## Screening crystals of space group P3m1 for a specified band gap

Among 10 crystals of space group P3m1, we seek a band gap of 0.56 eV, within 0.06 eV. Each trial is one MS2 calculation in GPAW.

Start from mean nearest-neighbour distance, known for each candidate from earlier calculations.

| candidate | mean nearest-neighbour distance (Å) |
|---|---|
| Si5Sn | 2.384 |
| GaAlP2 | 2.372 |
| In3AsP2 | 2.566 |
| In3As2P | 2.593 |
| In2SbAs | 2.686 |
| Ga2AsP | 2.403 |
| Ga3As2P | 2.419 |
| SrAlGeH | 2.120 |
| Al3As2P | 2.414 |
| ZnCdHgTe3 | 2.717 |

Earlier results for crystals of space group P3m1 show that a larger mean nearest-neighbour distance mostly goes with a smaller band gap. This guides the choice.

First, In2SbAs. Its band gap comes out as 0.00 eV. The result is below the target, so we move to a smaller mean nearest-neighbour distance and take In3As2P, at 2.593 Å. Result: 0.29 eV. A linear estimate places the target at about 2.506 Å in mean nearest-neighbour distance. Of the remaining crystals, In3AsP2 (2.566 Å) is nearest. Result: 0.58 eV. This is the one looked for. It agrees with 0.56 eV within the tolerance.